**Search among crystals with the rock-salt structure for a given density**

The question is which of 11 crystals with the rock-salt structure has a density of 2.1 g/cm³, within 0.2 g/cm³. The density is calculated for one candidate at a time with r2SCANh in VASP. Known in advance, the mean atomic mass of the candidates is shown below.

| candidate | mean atomic mass (u) |
|---|---|
| RbBr | 83 |
| KBr | 60 |
| MnO | 35 |
| NaCl | 29 |
| RbCl | 60 |
| KCl | 37 |
| PtB | 103 |
| SrO | 52 |
| PbTe | 167 |
| KI | 83 |
| AgBr | 94 |

Among crystals with the rock-salt structure, a higher mean atomic mass has mostly gone with a higher density in earlier results. The choice of candidates follows this trend.

For KI, the first candidate, the density comes out as 3.1 g/cm³.

Too high. Next comes KBr, whose mean atomic mass is lower, at 60 u, and its result is 2.7 g/cm³.

Since the result is above the target, the next candidate has a lower mean atomic mass. The choice is SrO (52 u), which gives 5.0 g/cm³.

Against the rule of thumb, SrO takes the result further from the target. The mean atomic mass alone does not decide, and the search goes on. Since the result is above the target, the next candidate has a lower mean atomic mass. The choice is NaCl (29 u), which gives 2.2 g/cm³.

That value lies close enough to 2.1 g/cm³, and this crystal ends the search after four runs.